Which biaxial strain in the (001) plane gives CuPd3 (Cmmm) a mean nearest-neighbour distance of 2.6827 Å, within 0.0030 Å? Runs with MEAM in LAMMPS 22 Jul 2025 are used to find it. Runs are available only at -1.6, -0.8, 0, +0.8 and +1.6 %.

The first setting is +0.8 %. It gives 2.6917 Å.

The last result was too high. The next setting was chosen on the side indicated by a known effect. That effect is that stretching a crystal usually moves its atoms apart. With −0.8 %, the value is 2.6734 Å.

A straight line through the last two results meets the target near +0.01 %. The run at 0 % gives 2.6821 Å.

This is within the tolerance of the target, so the search stops.

Each run described above appears in the table below. The order is the order of computation.

<table>
<tr><th>strain (%)</th><th>mean nearest-neighbour distance (Å)</th></tr>
<tr><td>0.8</td><td>2.6917</td></tr>
<tr><td>−0.8</td><td>2.6734</td></tr>
<tr><td>0</td><td>2.6821</td></tr>
</table>